Among 16 crystals that contain bromine, we look for one with a shear modulus of 30.92 GPa within 0.80 GPa, calculating the shear modulus with SevenNet-0+D3(BJ) in SevenNet for one candidate at a time.

For each candidate, the volume per atom is already known from earlier calculations:

| candidate | structure | volume per atom (Å³) |
|---|---|---|
| NaBiAsBr | R3m | 27.9 |
| HfTiBr2N2 | P2_1/m | 19.3 |
| C5Br4 | P2_1/c | 21.5 |
| Ti2IBrN2 | Pmm2 | 19.0 |
| Ti2BrN2F | Pmm2 | 14.6 |
| MgGeBr6 | R3 | 29.4 |
| KBr | rock salt | 35.1 |
| LiInBr4 | Cmmm | 28.1 |
| BeBrCl | Ima2 | 24.8 |
| Sc2H3Br3 | R32 | 16.5 |
| CsSnI2Br | Imma | 44.2 |
| BiBr3 | C2/m | 34.7 |
| CaHfBr6 | Pmma | 27.5 |
| MgBr2 | CdI2 type | 26.8 |
| Cs3Na3Br2O2 | Fmmm | 28.7 |
| Hf2Ti2Br3N4Cl | Pm | 18.9 |

Earlier results for crystals that contain bromine show that those with a larger volume per atom mostly have a lower shear modulus. This guides the choice of candidates.

We begin with Ti2IBrN2, which gives 24.89 GPa. Since the result is too low, the next candidate has a smaller volume per atom. We choose Ti2BrN2F (14.6 Å³) and obtain 31.01 GPa. This crystal is the one the search looks for, so it ends here.